Using GPAW 26.7.0 with LDA, I looked for the thickness of a film with (110) faces at which the ionisation energy of InP (zinc blende) came to 5.282 eV, allowing a deviation of 0.008 eV. The structures were not relaxed in these runs, as that had already been done with PBEsol. I was limited to runs at 4.2, 8.3, 12.5 and 16.6 Å, so no intermediate settings were tried.

My first run was at 4.2 Å. It gave 5.489 eV. The result from the first run, made at an end setting, was too high. Because no setting existed past that end, the search could only continue in one direction, and 8.3 Å gave 5.353 eV. Right direction, not far enough. The next run, further along at 16.6 Å, gave 5.283 eV. The result was within the tolerance, which ended the search after three runs.